We look for a crystal with a minimum optical phonon frequency of 21.79 cm⁻¹, within 4.00 cm⁻¹, among 12 crystals of three elements, calculating one candidate after another with MACE-MPA-0 in MACE. Earlier calculations already give the bulk modulus of each candidate, as the table below shows.

```
candidate,bulk modulus (GPa)
Zn3Ni2Cu (P4/mmm),132.2
NbWSi4 (I4_1/amd),249.4
Al4P3N (Amm2),98.1
GeSn2Pb3 (Cm),31.0
BiPO5 (Cc),36.0
CoAg2Sn (Pm),77.4
TiAgPd2 (Pmmn),147.2
Ta3WSi8 (Immm),215.3
Hf3Ti2C5 (Immm),252.6
HfCu2Se3 (C2/m),41.6
CuAuSn2 (Imm2),71.2
ZrCdO3 (R3c),159.4
```

Previous results for crystals of three elements suggest a useful rule: where the bulk modulus is higher, the minimum optical phonon frequency is mostly higher too. The search makes use of this. For ZrCdO3, the first crystal calculated, the minimum optical phonon frequency is 82.50 cm⁻¹. To bring the value down, the next choice has a lower bulk modulus: GeSn2Pb3, at 31.0 GPa, giving 23.24 cm⁻¹. This crystal is the one the search set out to find.